Calculations with MACE-MPA-0 in MACE are used to find out which share of Hf replaced by Zr brings the density of Hf3VN4 (Cmmm) to 12.117 g/cm³, to within 0.300 g/cm³. Calculations can only be carried out at the following settings: 0, 33.3, 66.7 and 100 %.

The search starts at 33.3 %, where the result is 10.314 g/cm³. So far the value is too low, and one run cannot tell which way to go. The second run, at 66.7 %, gives 8.522 g/cm³. This moved away from the target, so the next run goes in the other direction, to 0 %. This gives 11.992 g/cm³. This result is close enough to the target of 12.117 g/cm³, and the search stops after three runs.